**Screening of crystals that contain barium for a target band gap**

Target: a band gap of 3.147 eV within 0.100 eV, among 9 crystals that contain barium. Each candidate was calculated individually with WC using GPAW. The structures used in these calculations had previously been relaxed with PBEsol. The following table lists the known mean atomic mass of each candidate.

| candidate | mean atomic mass (u) |
|---|---|
| Ba2TiPbO6 (P4/mmm) | 62.57 |
| Ba2HfPbO6 (P4/mmm) | 75.63 |
| BaPd2As2 (P4/mmm) | 100.00 |
| Ba2LaInCu2O7 (Pmm2) | 59.04 |
| Ba2ZnWO6 (Fm-3m) | 61.99 |
| BaPd2Bi2 (P4/mmm) | 153.63 |
| Ba2ZrPbO6 (P4/mmm) | 66.91 |
| BaSrZr2O6 (P4/mmm) | 50.34 |
| BaMgC2O6 (R-3m) | 28.17 |

Earlier results for crystals that contain barium show that those with a higher mean atomic mass mostly have a smaller band gap. This trend guided the choice of candidates.

The first candidate is BaPd2As2, with a band gap of 0.000 eV.

The result is too low. The next candidate, BaMgC2O6, has a lower mean atomic mass (28.17 u) and gives 4.067 eV.

The linear estimate from the last two results is a mean atomic mass of about 44.42 u. The closest remaining candidate is BaSrZr2O6, with 50.34 u, and it yields 3.209 eV.

This crystal is the one sought, and the search ends after three runs.